This problem asks for the pressure that brings the band gap of KLiNb2O6 (R32) to 1.947 eV, within 0.008 eV. Each run is a PBEsol calculation in Quantum ESPRESSO. The settings for which runs can be made are limited to 0, 3, 6 and 12 GPa. Values between or beyond these cannot be calculated.

At 6 GPa, the first calculation yields 2.052 eV. As the value exceeds the target and one point gives no direction, a second calculation is carried out at 3 GPa. It yields 2.008 eV.

A linear estimate from the last two results places the target at about -1.2 GPa. The closest setting available, 0 GPa, gives 1.949 eV. This result is acceptable within the tolerance, which ends the search.